I want to find the biaxial strain in the (0001) plane at which the volume per atom of SiC (P6_3mc) reaches 10.546 Å³, within 0.020 Å³, using non-SCC DFTB calculations in DFTB+ 25.1. I can only run the calculations at 0, +0.75, +1.5 and +2.25 %.

The first run, at +0.75 %, gives 10.692 Å³. The current value is too high, and stretching a crystal usually gives it more volume. That points me to 0 %, which came out at 10.546 Å³. Good enough: the result is within tolerance, and I made two runs in total.